**Finding the pressure at which Nb3Sb (Pm-3n) reaches a target mean nearest-neighbour distance**

At what pressure is the mean nearest-neighbour distance of Nb3Sb (Pm-3n) 2.6622 Å, to within 0.0020 Å? We find out with LDA calculations in SIESTA. Runs are possible only at 0, 3, 6 and 9 GPa.

We start at 0 GPa and get 2.6870 Å. With the value too high, the search turns to 6 GPa, because pressure usually brings the atoms closer together. The run gives 2.6616 Å.

That is within the tolerance. The search ends after two runs. By interpolation between the runs, exactly 2.6622 Å would lie near 5.86 GPa.